Tuning the uniaxial stress of Ru (hcp) by strain along [0001] under uniaxial stress

The question is which strain along [0001] under uniaxial stress brings the uniaxial stress of Ru (hcp) to -11.410 GPa, within 1.000 GPa. Each run uses optB88-vdW in VASP. Only the settings -2, -1, +1 and +2 % are available for runs.

The first run, at -1 %, gives -5.445 GPa. The current value is too high. As more stretching needs more tensile stress, the search steps to -2 % and obtains -11.071 GPa. This is within tolerance of the target, -11.410 GPa, and the search ends after two runs.